At which pressure does the maximum zone-centre phonon frequency without LO shift of OsO2 (rutile) reach 730.97 cm⁻¹, give or take 2.00 cm⁻¹? Calculations with PBE in GPAW 26.7.0 can answer that. Results can be obtained for 0, 2.5, 5 and 7.5 GPa and nothing in between.

We start at 0 GPa and get 690.37 cm⁻¹. The opening run sat at one end of the range of settings, and its value was too low. With only one direction left to explore, we move to 5 GPa, which produces 717.20 cm⁻¹. A linear estimate from the last two runs points to about 7.6 GPa. The nearest setting we can use is 7.5 GPa, and it gives 729.95 cm⁻¹. So 7.5 GPa is the answer, giving 729.95 cm⁻¹ against a target of 730.97 cm⁻¹. It took three runs in all.

For reference, here are all the runs, in the order they were carried out.

| pressure (GPa) | max. phonon at Γ, no LO shift (cm⁻¹) |
|---|---|
| 0 | 690.37 |
| 5 | 717.20 |
| 7.5 | 729.95 |